Searching crystals of space group Imma that contain germanium for a given volume per atom

I look among 10 crystals of space group Imma that contain germanium for one with a volume per atom of 22.98 Å³, within 0.40 Å³. Each candidate is calculated separately with PET-OMat-S in UPET.

I list the known mean atomic mass for each candidate here.

```
candidate  mean atomic mass (u)
Si2Ge                     42.93
SiGeC                     37.58
GeSeS                     61.22
GeSnO2                    55.83
SiGeSn                    73.14
W2Si3Ge                   87.43
Si5Ge2                    40.81
Ge2SiN4                   32.77
ZnGeH6                    18.01
SiGe4                     63.72
```

I choose the candidates using a trend from earlier results: among crystals of space group Imma that contain germanium, the volume per atom is mostly larger where the mean atomic mass is higher.

I begin the search with Si5Ge2 and obtain 21.27 Å³. Too low. The next candidate should have a higher mean atomic mass, so I pick Si2Ge (42.93 u), which gives 21.39 Å³. Since the value is too low, I move to GeSeS, whose mean atomic mass is higher at 61.22 u. The result is 21.76 Å³. This is too low, so I take a crystal with a higher mean atomic mass next: SiGe4, whose mean atomic mass is 63.72 u. It gives 23.11 Å³. That fits 22.98 Å³ within the tolerance, and the search ends after four runs.